Finding the biaxial strain in the (001) plane that gives SiGe2SnO8 (Pm) a chosen density

The task is to find the biaxial strain in the (001) plane at which the density of SiGe2SnO8 (Pm) reaches 5.957 g/cm³, within 0.005 g/cm³. Calculations with PBEsol in GPAW answer it. Settings are fixed in advance. They are -1, -0.5, 0, +0.5 and +1 %, and runs are possible at these only.

First run: at 0 %, the value is 5.983 g/cm³. So far the result is too high. Since stretching a crystal usually lowers its density, the search moves to +0.5 %. That run gives 5.958 g/cm³. The target is met. The search ends here, after two runs.